The task is to find the strain along [0001] under uniaxial stress at which Sc2AlN3 (P-3m1) has a uniaxial stress of -3.775 GPa, within 0.800 GPa. The calculations are carried out with r2SCAN in VASP. The runs are restricted to -1.6, -0.8, +0.8 and +1.6 %, and no other settings can be used.

The first calculation is made at +0.8 % and gives 3.803 GPa. The current value is too high, and more stretching needs more tensile stress. This points towards -1.6 %, where the result is -7.601 GPa. A linear estimate from the last two runs puts the target at about -0.79 %. The nearest setting we can use is -0.8 %, giving -3.798 GPa. The target of -3.775 GPa is met within the tolerance, and the search ends here.